We look for the pressure at which Sr2HfSnO6 (P4/m) has a density of 7.449 g/cm³. A result within 0.030 g/cm³ of this counts as a match. All runs use CHGNet 0.3.0+D3(BJ) in the chgnet package. Before we look for an answer, keep in mind that calculations can only be run at a fixed set of settings, namely 0, 4, 8 and 12 GPa.

Our first calculation is at 0 GPa, and the result is 6.941 g/cm³. The value so far is too low. We know that pressure raises the density, so the next setting should lie on the side this points to. We try 4 GPa, which gives 7.120 g/cm³. A linear estimate from the last two runs puts the target at about 11.4 GPa. The nearest setting we can use is 12 GPa, which gives 7.446 g/cm³. That result lies within the tolerance, and we can stop here. The search took three runs.